Runs with mBJ in VASP 6.6.1 are made on 14 crystals that contain selenium, one candidate at a time, to find one with a minimum direct gap of 2.009 eV to within 0.100 eV. Before these calculations, all structures were relaxed with r2SCAN.

Known values of mean atomic mass for all candidates:

| candidate | structure | mean atomic mass (u) |
|---|---|---|
| InCuSe2 | P-4m2 | 84.1 |
| MgZn2SeS2 | I-4m2 | 49.7 |
| Mg3TeSe2 | P3m1 | 59.7 |
| Mg2Hg2SeS3 | P3m1 | 78.1 |
| GaCuSe2 | I-42d | 72.8 |
| Zn4TeSe3 | P3m1 | 78.3 |
| Zn6SeS5 | P3m1 | 52.6 |
| CuBiSeO | P4/nmm | 91.9 |
| Zn2Pb3Te4Se | C2/m | 134.2 |
| Cd2Hg2TeSeS2 | Amm2 | 112.1 |
| Zn2Hg2SeS3 | P3m1 | 88.4 |
| Sn2SeS3 | Imm2 | 68.8 |
| Ca3SiSe | Imma | 45.5 |
| Ge2PbTe2Se | Cm | 114.4 |

Previous results suggest that, for crystals that contain selenium, the minimum direct gap is mostly smaller where the mean atomic mass is higher. Candidates are picked with this in mind.

The first candidate is MgZn2SeS2, and its minimum direct gap comes out as 3.530 eV.

Too high. Moving to a higher mean atomic mass, we try CuBiSeO (91.9 u), which gives 0.960 eV.

Linear estimate from the last two results: a mean atomic mass of about 74.7 u. The closest remaining candidate is GaCuSe2, at 72.8 u, which gives 1.018 eV.

Too low. Moving to a lower mean atomic mass, we try Zn6SeS5 (52.6 u), which gives 3.086 eV.

By a linear estimate the target sits at a mean atomic mass of about 63.1 u, so the next candidate is Mg3TeSe2, with 59.7 u, the nearest of those left. Result: 2.823 eV.

Above target, hence a candidate with a higher mean atomic mass: Sn2SeS3, with 68.8 u, giving 1.466 eV.

No match found over six runs. The search rule, taken with the results to date, points to a mean atomic mass between 59.7 u and 68.8 u for the crystal we are after. None of the candidates not yet tried lies in that interval. The closest was Sn2SeS3, at 1.466 eV.